The question addressed here is what biaxial strain in the (001) plane gives Ni2Pt2Si3Ge (Pm) a strain normal to the plane of -0.744 %, to within 0.200 %. Each step is a calculation with PET-OMat-S, carried out in UPET. The available settings are limited to -1.6, -0.8, +0.8 and +1.6 %.

Run 1 is at -1.6 % and gives 1.822 %.

The value so far is too high. Since a crystal that is stretched in a plane usually gets thinner across it, the next run used +0.8 %, which gave -0.861 %.

This meets the target within the tolerance, and the search finished after two runs.